The question here is which biaxial strain in the (0001) plane gives Li2ZrTeO6 (R3) an in-plane stress of -1.983 GPa, within 0.300 GPa. I calculated it with PBE in the unnamed plane-wave code. I have -1.6, -0.8, +0.8 and +1.6 % to choose from when setting up runs, and nothing in between.

At +0.8 % the result is 1.657 GPa. The result so far is too high. Since more stretching needs more tensile stress, I moved to -1.6 %, which gives -3.660 GPa.

From a linear estimate over the last two runs, the target should be near -0.84 %. The nearest setting I can use is -0.8 %: -1.789 GPa. This lies within the tolerance, which ends the search after three runs.